To find a crystal with a formation energy of −2.073 eV/atom (tolerance 0.090 eV/atom) among 14 crystals that contain germanium, we calculated candidates individually with SevenNet-l3i5 in SevenNet. The table below lists the known mean atomic mass of each candidate.

```
candidate            mean atomic mass (u)
TiCr2Ge6 (C222)                     65.29
Ta3Si2Ge4 (C2)                      98.84
LiNbGeO5 (Pnma)                     31.56
Si7Ge4PbC4 (P3m1)                   46.40
SiGeO4 (P2_1/c)                     27.45
Ni2SiGe (P2_1/m)                    54.53
Ca6SiGeO2 (Imm2)                    37.32
ZrSiGe2O6 (P4/mmm)                  36.06
FeSiGe (I4/mmm)                     52.19
Ge3Sn (P-4m2)                       84.15
ZnAu2GeSe2S2 (Fmm2)                 94.25
HfGe2SnO8 (I-4)                     47.54
Sc2Ge2O7 (C2/m)                     31.56
HfTa2Ge6 (C222)                    108.46
```

Among crystals that contain germanium, a higher mean atomic mass has mostly gone with a higher formation energy in earlier results. The search was guided by this relation. We began with Ca6SiGeO2, whose formation energy comes out as −1.523 eV/atom. Next, SiGeO4 was chosen for its lower mean atomic mass of 27.45 u, since the previous value was too high. It yields −2.093 eV/atom. No other candidates were needed, because this crystal meets the target of −2.073 eV/atom within the tolerance.